Search among 13 crystals that contain nitrogen for a band gap of 5.3 eV, within 0.2 eV. Each band gap is calculated separately, with G0W0@PBE in VASP. The geometries come from an earlier relaxation with PBEsol. The table gives the mean atomic mass, known for all candidates.

| candidate | structure | mean atomic mass (u) |
|---|---|---|
| YAl2N3 | Cmc2_1 | 31 |
| Sc2GaN3 | I4/mmm | 34 |
| Mg4ZrN4 | P-43m | 27 |
| Sc5GaN6 | P2/m | 32 |
| Ba2H3NO6 | P-62m | 32 |
| AlN | P6_3/mmc | 20 |
| Sr2TiBr2N2 | I4/mmm | 59 |
| Li2ZrN2 | P-3m1 | 27 |
| YGa2InN4 | P3m1 | 50 |
| AlIn3N4 | Pm | 53 |
| LiPN2 | I-42d | 16 |
| Y2GaInN4 | P2/m | 52 |
| Sc3InN4 | Pmmm | 38 |

For crystals that contain nitrogen, a higher mean atomic mass mostly goes with a smaller band gap. We use this to pick the next candidate. Sc5GaN6 is calculated first. It gives 1.2 eV. Since the result is too low, the next candidate has a lower mean atomic mass. This is LiPN2, with 16 u. Its result: 5.3 eV. This crystal matches the target 5.3 eV. The search stops after two runs.